**Tuning the density of AlN (wurtzite) by pressure**

We search for the pressure that brings the density of AlN (wurtzite) to 3.377 g/cm³, with a tolerance of 0.010 g/cm³. Each run uses PBEsol in GPAW 26.7.0. The choice of settings is limited to 0, 5, 10 and 20 GPa.

A first run at 5 GPa returns 3.308 g/cm³. The value so far is too low. Since pressure raises the density, the next run uses 20 GPa. It gives 3.514 g/cm³. The last two runs define a line that meets the target near 10.0 GPa. Running at 10 GPa, the nearest setting, gives 3.380 g/cm³. This meets the target of 3.377 g/cm³ within the tolerance, and the search stops.

The table gives each of these runs in the order in which they were carried out.

```
pressure (GPa)  density (g/cm³)
5                         3.308
20                        3.514
10                        3.380
```